Which of 11 crystals of space group Pm that contain selenium has a minimum direct gap of 0.510 eV, within 0.020 eV? The minimum direct gap is calculated for one candidate at a time with r2SCAN+rVV10 in VASP.

Earlier calculations give the mean nearest-neighbour distance for every candidate, as the following table shows.

| candidate | mean nearest-neighbour distance (Å) |
|---|---|
| Ge2Sb4Te7Se | 2.946 |
| Pb4Te2SeS | 2.993 |
| Sn4TeSeS2 | 2.682 |
| Sn2SeS3 | 2.594 |
| HfSn3SeS7 | 2.567 |
| Ge4Te3Se | 2.736 |
| Ge4TeSe2S | 2.526 |
| Sn4TeSe2S | 2.733 |
| SnSeS | 2.624 |
| Ge8Te3Se4S | 2.562 |
| Ge4TeSeS2 | 2.501 |

The choice of candidates is guided by a trend seen in earlier results for crystals of space group Pm that contain selenium: where the mean nearest-neighbour distance is larger, the minimum direct gap is mostly smaller.

The first candidate is HfSn3SeS7, with a minimum direct gap of 0.913 eV. The value is too high. We move to a larger mean nearest-neighbour distance and take Ge4Te3Se (2.736 Å), which gives 0.497 eV. The result matches the target of 0.510 eV within the tolerance, and this crystal is the one sought. The search ends after two runs.